The task is to find which of 13 crystals that contain sodium has a band gap of 3.494 eV, within 0.100 eV. The band gap is calculated for one candidate at a time with PW91 in FLEUR. All calculations start from geometries relaxed with r2SCAN. The mean atomic mass of each candidate, known beforehand, is given in the table below.

| candidate | structure | mean atomic mass (u) |
|---|---|---|
| NaH | rock salt | 12.00 |
| Na2Co4CuAgO8 | P-1 | 36.32 |
| NaCoO2 | R-3m | 28.48 |
| NaLaTi2O6 | Fm-3m | 35.36 |
| NaLi3H4 | Pm-3m | 5.98 |
| NaLaHf2O6 | Fm-3m | 61.49 |
| NaLaZr2O6 | Fm-3m | 44.03 |
| NaLaSn2O6 | Fm-3m | 49.53 |
| NaCo2CuO4 | C2/m | 33.55 |
| NaLiH2 | P4/mmm | 7.99 |
| NaNbN2 | R-3m | 35.98 |
| Na3LiH4 | Pm-3m | 9.99 |
| NaMnBi | P4/nmm | 95.64 |

Earlier results for crystals that contain sodium show that those with a higher mean atomic mass mostly have a smaller band gap. This trend guides the choice of candidates here.

1. For NaCo2CuO4, the first candidate, the calculation gave 0.592 eV.
2. Too low. Following the rule of thumb, NaLi3H4 was chosen next for its lower mean atomic mass of 5.98 u, and it gave 3.528 eV.

The result matches the target of 3.494 eV, so this is the crystal that was looked for. The search took two runs.